### Biaxial strain in the (0001) plane as a means to set the density of Na3BrCl2 (P-6m2)

The target is a density of 2.47 g/cm³ ± 0.01 g/cm³ for Na3BrCl2 (P-6m2). The required biaxial strain in the (0001) plane is found from PBEsol runs in VASP. The accessible settings are restricted to -3, -1.5, 0, +1.5 and +3 %.

At 0 %, the result is 2.59 g/cm³. Because stretching a crystal usually lowers its density, a value that is too high points to +3 %. It gives 2.47 g/cm³. This meets the target of 2.47 g/cm³ within tolerance, ending the search after two runs.